Which of 11 crystals that contain gallium has a minimum direct gap of 1.815 eV (tolerance 0.200 eV)? Candidates are evaluated sequentially with evGW0@r2SCAN in VASP 6.6.1. Crystal structures were relaxed beforehand with r2SCAN. Prior values of mean atomic mass for every candidate are given in the table below.

```
candidate	mean atomic mass (u)
GaIn6As7 (R3)	92
AlGa2In2P5 (R3m)	55
Ga2AsP (Cm)	61
LiGaO2 (I4_1/amd)	27
ScGaN2 (R-3m)	36
Ga3In2As5 (Imm2)	81
GaN (wurtzite)	42
GaIn2AsP2 (Cm)	73
Ga2O3 (C2/m)	37
Sc2GaInN4 (C2/m)	41
AlGa2In2As5 (R3m)	77
```

Earlier results for crystals that contain gallium show that a higher mean atomic mass mostly accompanies a smaller minimum direct gap. This trend guides the choice of candidates. Initial candidate: Sc2GaInN4, with 3.137 eV. Since the result is too high, the next candidate has a higher mean atomic mass. AlGa2In2P5, with 55 u, gives 1.949 eV. As this result lies within tolerance of the target value, this crystal is the one sought.